### Biaxial strain in the (0001) plane as a control on the mean nearest-neighbour distance of SnSeS (P6_3mc)

This section traces a search for the biaxial strain in the (0001) plane at which the mean nearest-neighbour distance of SnSeS (P6_3mc) equals 2.656 Å, within 0.001 Å, based on PBE+D3(BJ) calculations performed in GPAW 26.7.0. No settings other than -0.8, 0, +0.8 and +1.6 % were considered in the runs.

A first calculation at 0 % gives a value of 2.640 Å. The current value is too low, and the physics offers a clear guide here: stretching a crystal usually moves its atoms apart. Following this, the search turns to +0.8 %, where the value is 2.649 Å.

A linear estimate from the last two results places the target near +1.42 %. We therefore run at +1.6 %, the closest available setting, and obtain 2.657 Å. That result is close enough to the target, so no further runs are needed. In total the search took three runs.